Among 11 crystals of three elements, we looked for a longitudinal speed of sound of 4.81 km/s to within 0.20 km/s, calculating one candidate at a time with PET-OMAD-S in UPET.

The table below lists the volume per atom of each candidate, taken from earlier calculations.

```
candidate  structure  volume per atom (Å³)
Ga2InSb3       I-4m2                30.476
TiRu6Mo       P4/mmm                13.787
LaPd2Pb       P4/mmm                21.726
Pt3W2Ge           Cm                14.975
PtSnO4          P2/m                11.485
BaSrAl8         Cmmm                22.348
InAu2Bi3      P4/mmm                24.709
Tl2SnSe3         P-1                29.295
Ti4Al3In        Cmmm                16.431
SrPd2Si2      I4/mmm                18.063
YSc3P4          R-3m                19.047
```

Earlier results had shown that, for crystals of three elements, the volume per atom and longitudinal speed of sound mostly move in opposite directions, a larger volume per atom going with a lower longitudinal speed of sound. This informed the choice.

The first candidate was TiRu6Mo, and its longitudinal speed of sound came out as 6.18 km/s. Too high. The next candidate, YSc3P4, had a larger volume per atom of 19.047 Å³ and came out at 6.78 km/s. Against the rule of thumb, YSc3P4 took the result further from the target. The volume per atom alone did not decide it, and we continued. Since the result was too high, we chose Tl2SnSe3, with a larger volume per atom (29.295 Å³). Its result was 1.82 km/s. Joining the last two results by a straight line gave a volume per atom of about 23.117 Å³. We took BaSrAl8, the nearest remaining candidate at 22.348 Å³, and got 4.87 km/s. So this was the crystal in question, found after four runs.